**The biaxial strain in the (010) plane that gives Mo2TeSe3 (Imm2) a chosen density**

This entry records a search for the biaxial strain in the (010) plane at which Mo2TeSe3 (Imm2) attains a density of 7.046 g/cm³ to within 0.030 g/cm³, using MACE-MPA-0+D3(BJ) in MACE. For this question the available runs cover -3, -1.5, 0, +1.5 and +3 % only.

The search begins at 0 %, where the result is 7.181 g/cm³. Given that stretching a crystal usually lowers its density, a result that is too high calls for a move toward +1.5 %. The run there gives 7.041 g/cm³. With this the result falls inside the tolerance, so no further runs are needed.